It is to be determined at which pressure a volume per atom of 19.34 Å³ ± 0.07 Å³ is obtained for In3CuAg2Au9 (P3m1). PBE calculations are run in SIESTA 5.4.2 for this. No settings other than 0, 2, 4, 6 and 8 GPa are accessible for the runs.

First, 0 GPa is tried. This gives 20.65 Å³. Because pressure lowers the volume per atom, a value that is too high indicates on which side the next setting should lie. The setting 4 GPa was taken and yielded 19.91 Å³. A straight line through the last two runs reaches the target at about 7.1 GPa. The nearest available setting, 8 GPa, gives 19.31 Å³. This result is accepted, as it falls within the tolerance of the target. The search required three runs.